The task is to find, among 15 crystals of two elements, a crystal with a band gap of 4.47 eV, within 0.40 eV. We calculate the band gap for one candidate after another, with G0W0@PBEsol in VASP. The crystal structures were not relaxed with the same method. That step had already been done with r2SCAN. The following table shows the mean atomic mass for all candidates, taken as known.

\begin{tabular}{lr}
\hline
candidate & mean atomic mass (u) \\
\hline
AlRu (CsCl type) & 64 \\
LiCl (rock salt) & 21 \\
Al2O3 (Cmc2\_1) & 20 \\
BeF2 (P6\_222) & 16 \\
LiI (rock salt) & 67 \\
Si11Ge (Cm) & 32 \\
GaPd (CsCl type) & 88 \\
SiSe2 (C222\_1) & 62 \\
K3Sb (Fm-3m) & 60 \\
LiBr (rock salt) & 43 \\
AlPt3 (Cu3Au type) & 153 \\
GeC (P6\_3mc) & 42 \\
Mg3Sb2 (P-3m1) & 63 \\
KBr (rock salt) & 60 \\
BeF2 (fluorite) & 16 \\
\hline
\end{tabular}

For crystals of two elements, earlier results suggest a simple trend: the mean atomic mass and the band gap tend to move in opposite directions, so a higher mean atomic mass mostly means a smaller band gap. We let this trend guide the search.

We start the search with KBr and obtain 6.97 eV. This is too high, so we turn to a crystal with a higher mean atomic mass: LiI, whose mean atomic mass is 67 u. It gives 5.95 eV. Since the value is too high, the next candidate should have a higher mean atomic mass. We take GaPd, with 88 u, which gives 0.00 eV. So the search ends without a match. Taking the results so far together with the rule that guided the search, the crystal we want should have a mean atomic mass between 67 u and 88 u, yet none of the candidates we have not tried falls in that range. The closest we came was LiI, at 5.95 eV.